The question was which of 11 crystals of space group R3m that contain lead has a mean nearest-neighbour distance of 2.63 Å, within 0.02 Å. I calculated the mean nearest-neighbour distance one candidate at a time with PBEsol in the unnamed plane-wave code.

For guidance I had the mean atomic mass of all candidates already, as in this table.

\begin{tabular}{lr}
\hline
candidate & mean atomic mass (u) \\
\hline
CdSnPb2Se4 & 120.18 \\
Ag4PbP10 & 63.23 \\
Zn4PbTe5 & 110.67 \\
Au4PbP10 & 86.99 \\
Zn4PbSe5 & 86.36 \\
Si3Ge4Pb & 72.75 \\
SiSn2Pb & 118.18 \\
Si7Pb3 & 81.82 \\
Be2Pb2As3P & 86.02 \\
Ge4Sn5Pb & 109.13 \\
Cu4PbP10 & 51.41 \\
\hline
\end{tabular}

Among crystals of space group R3m that contain lead, a higher mean atomic mass has mostly gone with a larger mean nearest-neighbour distance in earlier results. That steered which candidate I picked next. First up was Cu4PbP10, with a result of 2.24 Å. Too low, so I picked Au4PbP10, whose mean atomic mass of 86.99 u is higher. Its result was 2.29 Å. The value was below the target. Going to a higher mean atomic mass meant CdSnPb2Se4, at 120.18 u, which gave 2.95 Å. Drawing a straight line through the last two points suggests a mean atomic mass of roughly 104.09 u. The closest remaining candidate is Ge4Sn5Pb, at 109.13 u, which gave 2.64 Å. This one fits, and the search ended after four runs.